## Ca2SiO4 (I4/mmm): determination of the biaxial strain in the (100) plane required for a specified volume per atom

The task is to find the biaxial strain in the (100) plane at which the volume per atom of Ca2SiO4 (I4/mmm) reaches 11.186 Å³, to within 0.030 Å³. Calculations with BEEF-vdW in VASP 6.6.1 are used to answer it. Runs are limited to -1, 0, +1 and +2 %, and no intermediate settings are available.

The first run, at 0 %, gives 10.986 Å³. Because stretching a crystal usually gives it more volume, a value that is too low points towards +1 %. That setting is run next and yields 11.126 Å³. Moving the right way, but not far enough: the search continued to +2 %, giving 11.272 Å³. Neither +1 % nor +2 % gives a result within tolerance, although the target of 11.186 Å³ lies between them and no setting sits between the two. The closer of the pair is +1 %, with 11.126 Å³. Interpolating linearly gives an estimate of about +1.4 %.